### Searching among crystals of four elements for a chosen density

In this example we have 10 crystals of four elements and want to find one whose density is 7.9 g/cm³, within 0.2 g/cm³. The density is calculated for one candidate at a time, using PBEsol in VASP 6.6.1. Before calculating anything, we collect the known mean atomic mass of every candidate in a table.

| candidate | structure | mean atomic mass (u) |
|---|---|---|
| ScFeBi2O6 | R3 | 61 |
| SnPb7Se4S4 | Cmmm | 126 |
| MnCo2Ni4Pd | P-4m2 | 64 |
| NbAlPb2O6 | P4/mmm | 63 |
| Ba2CuMoSe6 | I4/m | 91 |
| Mg2Cd2SeS3 | Amm2 | 56 |
| Hf4BNO2 | P2/m | 96 |
| Zr2SnPbO8 | Cmm2 | 53 |
| Cs2NaGaCl6 | R-3m | 57 |
| ZrTiSi2Ge2 | P2 | 57 |

Earlier results for crystals of four elements show that those with a higher mean atomic mass mostly have a higher density as well, and we can use this to guide our choice.

1. The first candidate is NbAlPb2O6, and the calculation gives a density of 8.6 g/cm³.
2. This is too high, so we next try a crystal with a lower mean atomic mass: Cs2NaGaCl6, whose mean atomic mass is 57 u. It gives 3.4 g/cm³.
3. From a linear estimate based on the last two results, the target lies at a mean atomic mass of about 62 u. Among those left, ScFeBi2O6 is nearest (61 u) and gives 7.9 g/cm³.

With this result we have found the crystal we were after, and no further calculations are needed. In total, the search for 7.9 g/cm³ took three runs.